Finding the biaxial strain in the (001) plane that gives LaIn5Ir (P4/mmm) a chosen volume per atom

For LaIn5Ir (P4/mmm), the question is which biaxial strain in the (001) plane brings the volume per atom to 25.5 Å³ within 0.1 Å³. Calculations with PBE in CP2K were used to find out. Because the available runs cover just -0.8, 0, +0.8 and +1.6 %, the question can only be answered to the resolution of these settings.

The search began with a run at 0 %, giving 25.0 Å³.

It is known that stretching a crystal usually gives it more volume. As the result up to this point was too low, this pointed towards +0.8 %, which gave 25.2 Å³.

The last two runs, joined by a straight line, point to about +2.00 %. At +1.6 %, the closest setting to that, the value is 25.5 Å³.

This is close enough to 25.5 Å³ to meet the tolerance, and so the search ended.